We are looking for a crystal with a volume per atom of 28.147 Å³, within 0.500 Å³, among 13 crystals that contain yttrium. The volume per atom of each candidate is calculated with PBEsol in VASP 6.6.1, one by one. What we already know is the mean atomic mass of each crystal:

```
candidate	structure	mean atomic mass (u)
Y3Hf	Imm2	111
Y3Mg2Zn	P-3m1	63
Y3AlGa3InN8	C222	46
LuYN2	P-3m1	73
Y3SnC	Pm-3m	79
YCoO3	R-3c	39
YSc3In4N8	P3m1	50
KYCrO3	Imm2	38
Sr2YVO6	Fm-3m	41
Y2Sc2AlN5	Cm	36
YCuSeO	R3m	62
ErYV2O8	I-4	41
YScN2	Fd-3m	40
```

The choice is guided by a pattern seen earlier in crystals that contain yttrium. Those whose mean atomic mass is higher mostly have a larger volume per atom. We start with Y3SnC, which comes out at 22.572 Å³. That falls short of the target, which points to a higher mean atomic mass. The choice is Y3Hf, with a mean atomic mass of 111 u, and it comes out at 27.998 Å³. With this result, the search is over: this is the crystal we wanted, found after two runs.